## Screening crystals that contain rubidium for a target band gap

To find which of 8 crystals that contain rubidium has a band gap of 2.44 eV within 0.10 eV, candidates are calculated one at a time with r2SCAN+D3(BJ)-ATM in the unnamed plane-wave code. The crystal structures had been relaxed with PBE before these calculations. Below, each candidate is listed with its mean atomic mass, which is known beforehand.

| candidate | structure | mean atomic mass (u) |
|---|---|---|
| Rb2HfI6 | Fm-3m | 123.4 |
| Rb2HfI5Cl | I4mm | 113.3 |
| CsRbHgPdI6 | I-4m2 | 128.7 |
| Rb2BrF | P4/mbm | 67.5 |
| Rb2HfI2Cl4 | I4/mmm | 82.8 |
| Rb2HfI3Cl3 | Fmm2 | 92.9 |
| Rb2HfCl6 | Fm-3m | 62.5 |
| CsRbHgPdI6 | P4/nmm | 128.7 |

Among crystals that contain rubidium, a higher mean atomic mass has mostly gone with a smaller band gap in earlier results, and the search uses this as a guide. The first candidate is Rb2BrF, with a band gap of 4.20 eV. That is too high, so a crystal with a higher mean atomic mass comes next: Rb2HfI5Cl, whose mean atomic mass is 113.3 u. It gives 2.46 eV. This crystal is the one that was looked for, so the search ends after two runs.